## Matching a target minimum direct gap within a set of crystals of space group Amm2

Which of 13 crystals of space group Amm2 has a minimum direct gap of 3.0 eV (tolerance 0.2 eV)? Candidates are evaluated sequentially with PBEsol in VASP 6.6.1.

For each candidate, the volume per atom is available from earlier calculations and is given in the table below.

```
candidate   volume per atom (Å³)
Ti2SnPbO6                   12.4
TiSnO3                      12.4
ScNbF8                      11.9
KBC7                        13.0
ZrTiPb2S6                   23.9
SnH5CI3N2                   20.5
KScZr2O6                    14.0
ZrHfGe2O8                   10.5
Si3GeC4                     10.7
ZrHf3O8                     10.9
Ba3HfPb2O9                  15.2
AlInB2P4                    16.6
AlGaB2N4                     8.2
```

Earlier results for crystals of space group Amm2 show that a larger volume per atom mostly accompanies a smaller minimum direct gap. This trend guides the choice of candidates.

Initial candidate: AlInB2P4, with 0.3 eV. The value falls short of the target. AlGaB2N4, whose volume per atom is smaller at 8.2 Å³, is calculated next. It gives 3.1 eV. This crystal is therefore identified as the one sought, and no further candidates are examined.